Finding the strain along [0001] under uniaxial stress that gives TiNbAlC (P-3m1) a chosen mean nearest-neighbour distance

We seek the strain along [0001] under uniaxial stress at which TiNbAlC (P-3m1) has a mean nearest-neighbour distance of 2.329 Å, to within 0.001 Å, and we use r2SCAN in VASP to find it. Our calculations admit no settings other than 0, +1.2, +2.4 and +3.6 %.

At +2.4 %, the starting point, the calculation yields 2.340 Å.
The value so far is too high. Since stretching a crystal usually moves its atoms apart, the next run moves to 0 %, which gives 2.329 Å.
Here the result reaches the target of 2.329 Å within the tolerance, and the search ends.